The search concerned 12 crystals of the WC type. A lattice parameter c of 2.91 Å, with a tolerance of 0.10 Å, was to be found, and the candidates were calculated one at a time at the PBEsol level with GPAW. Known values of the mean atomic mass for the candidates are listed as follows.

| candidate | mean atomic mass (u) |
|---|---|
| WSi | 106.0 |
| MoN | 55.0 |
| PbBi | 208.1 |
| CoCu | 61.2 |
| TaS | 106.5 |
| YSc | 66.9 |
| NbN | 53.5 |
| YNb | 90.9 |
| ZnHg | 133.0 |
| NbS | 62.5 |
| ZrTi | 69.5 |
| FeNi | 57.3 |

The selection is guided by earlier results for crystals of the WC type, in which a higher mean atomic mass mostly went with a larger lattice parameter c.

1. NbS was calculated first, yielding a lattice parameter c of 3.28 Å.
2. The value exceeds the target. Accordingly, NbN, whose mean atomic mass is lower at 53.5 u, was calculated next and yielded 2.85 Å.

The target of 2.91 Å is thus met within the tolerance, and the search is concluded after two runs.